CoSi2 (fluorite): adjusting share of Co replaced by Ni to reach a wanted bulk modulus

To see at which share of Co replaced by Ni CoSi2 (fluorite) attains a bulk modulus of 190.86 GPa, within 2.00 GPa, we run a sequence of calculations with PBEsol in VASP 6.6.1. It is worth stating the constraint explicitly: the only settings available for runs are 0, 25, 50, 75 and 100 %.

Starting at 0 %, we find 195.86 GPa. With the first run at one end of the range and its value too high, there is only one direction left to search. 25 % comes next and yields 189.61 GPa.

That meets the tolerance, and we can stop after two runs. An interpolation between the runs places exactly 190.86 GPa at roughly 20.0 %.